## Which biaxial strain in the (110) plane gives InP (zinc blende) the wanted density

The question was at which biaxial strain in the (110) plane the density of InP (zinc blende) reached 4.88 g/cm³, within 0.01 g/cm³. We answered it with LDA calculations in CP2K. Runs were possible only at -2, -1, 0, +1 and +2 %.

The first run was at -2 %. It gave 4.98 g/cm³. Stretching a crystal usually lowers its density. The value so far was too high, so this fixed the side to search. We ran 0 % and obtained 4.86 g/cm³.

One result at -2 % was on one side and one at 0 % on the other. We ran at -1 %, between them, and got 4.92 g/cm³. No setting met the tolerance. The target of 4.88 g/cm³ lay between the results of two neighbouring settings, -1 % and 0 %. Of the two, 0 % came closer, with 4.86 g/cm³. Joining the two results by a straight line gave about -0.3 % for the target.